In this example, the question is which of 15 crystals of space group P4/nmm that contain silicon has a density of 2.49 g/cm³, within 0.30 g/cm³. We calculate the density for one candidate at a time, using r2SCAN in the unnamed plane-wave code.

We already know the mean atomic mass of all candidates. It is listed below.

| candidate | mean atomic mass (u) |
|---|---|
| TiVSi | 42.30 |
| LuTiSi | 83.64 |
| WSiAs | 95.62 |
| HfTiSi | 84.81 |
| NbSiC | 44.33 |
| MgAlSi | 26.46 |
| MoSiAs | 66.32 |
| TiTaSi | 85.63 |
| SiSnS | 59.62 |
| BaMgSi | 63.24 |
| ZnFe2Co4Si | 55.11 |
| NiSiGe | 53.14 |
| LiAlSi | 20.67 |
| MoSiGe | 65.55 |
| LaPt2Si2 | 117.05 |

Here a trend helps: among crystals of space group P4/nmm that contain silicon, a higher mean atomic mass mostly goes with a higher density, according to earlier results. This guides which candidate to try next.

As a first try, BaMgSi gives 3.71 g/cm³. Because the result is too high, we choose NiSiGe, whose mean atomic mass of 53.14 u is lower. Its result is 6.25 g/cm³. This time the rule of thumb did not hold: NiSiGe took us further from the target. Clearly the mean atomic mass is not the only factor, so we go on. Because the result is too high, we choose LiAlSi, whose mean atomic mass of 20.67 u is lower. Its result is 1.93 g/cm³. From the last two results, a linear estimate points to a mean atomic mass of roughly 24.88 u. We try MgAlSi, whose mean atomic mass of 26.46 u is nearest, and obtain 2.47 g/cm³. Here we have found the crystal we wanted, after four runs.